This section searches 13 crystals of four elements for an effective electron mass of 1.32 mₑ, within 0.04 mₑ. Calculations are done individually with SIESTA 5.4.2, using PBEsol.

Values of band gap for each candidate, from earlier calculations, are listed below.

```
candidate,band gap (eV)
HfSi2Ge3N8 (C2),1.7
RbMg2AsSe (I-4m2),0.6
Sc3AlGa4P8 (Fmm2),1.1
ZnCd3SeS3 (R3m),1.2
Al2BAsP2 (P3m1),0.9
Sr2HfTiO6 (P4/m),2.4
Sr2ZrSnO6 (P4/m),3.0
GaIn2BiO6 (R3),1.6
LaY2ScO6 (P3m1),3.5
CdAg2SiSe4 (I-4),0.8
Ca3CdI2N2 (Cmm2),0.5
ZrHfTi2O8 (Imm2),2.3
LiMg2AlSe4 (I-42m),2.8
```

For crystals of four elements, earlier results indicate that a larger band gap mostly goes with a larger effective electron mass. The next candidate is chosen on this basis. The search starts with ZnCd3SeS3, which gives 0.12 mₑ. The result falls short of the target. The next candidate has a larger band gap: LaY2ScO6 (3.5 eV), which gives 1.30 mₑ. The crystal therefore matches the target, and no further candidates are needed.